This search asks at which pressure the Debye temperature of BAs (zinc blende) reaches 685.78 K, within 1.00 K. PBEsol calculations in VASP answer it. For this question, the data set offers runs at 0, 3, 6, 9 and 12 GPa and nowhere else.

The search begins at 0 GPa, which gives 677.30 K.

A value that is too low at the outermost setting leaves only one direction open. The search therefore tries 3 GPa next and obtains 685.95 K. The result is close enough to the target, and no further run is needed.